This search looks for the biaxial strain in the (0001) plane that brings the minimum direct gap of Na3P (P6_3/mmc) to 0.985 eV, with a tolerance of 0.006 eV, using r2SCAN calculations run in GPAW. We were able to run the calculations at -2, -1, 0, +1 and +2 %, and at no other settings.

The first run, at 0 %, gives 0.961 eV. The first value is too low. A run at +1 % is needed to establish the direction, and it gives 0.928 eV. Drawing a straight line through the two most recent points gives roughly -0.7 % for the target. The closest setting we can use is -1 %, and it yields 0.989 eV. The result is close enough to the target of 0.985 eV, and the search stops after three runs.